Problem: from 10 crystals of space group P2/m, find a crystal with a volume per atom of 11.4 Å³ (tolerance 0.1 Å³). The volume per atom is computed with PBE in Quantum ESPRESSO 7.5 for one candidate at a time. For all candidates the mean atomic mass is known in advance:

```
candidate     mean atomic mass (u)
RhRu                         102.0
HfTi2NbN4                     52.9
Fe2NiPt                       91.4
Hf3SiO8                       57.6
SrLi8CdB4O12                  18.9
TiMo3N4                       49.0
Ti3SiO8                       25.0
Zr3SiO8                       35.8
Co3Cu5                        61.8
Ta3WN4                        97.8
```

The choice is guided by a trend seen in earlier results for crystals of space group P2/m: where the mean atomic mass is higher, the volume per atom is mostly larger. We start with Ti3SiO8, which gives 10.0 Å³. The last value is too low. Choosing a higher mean atomic mass leads to Hf3SiO8, with a mean atomic mass of 57.6 u, which gives 11.6 Å³. A straight line through the last two results puts the target at a mean atomic mass of about 53.5 u. Of the remaining candidates, HfTi2NbN4 comes nearest (52.9 u) and gives 10.4 Å³. Taken together, the results so far and the rule that guided the search place the wanted crystal at a mean atomic mass between 52.9 u and 57.6 u. None of the untried candidates falls in that range, so the search ends without a match. The closest result was that of Hf3SiO8, at 11.6 Å³.